At which share of As replaced by P does the Young's modulus of InAs (zinc blende) come to 80 GPa, to within 1 GPa? We answer this question with PBEsol calculations in VASP. The search is restricted to the settings at which runs can be performed, namely 0, 25, 50, 75 and 100 %.

The first run, at 25 %, gives 70 GPa. This is too low. With a single run the direction is not yet known, so a second run is made at 0 %. It gives 67 GPa. The last step went in the wrong direction, so the next run is made on the other side, at 75 %. It gives 80 GPa. The result therefore meets the target within the tolerance. In total, three runs were needed.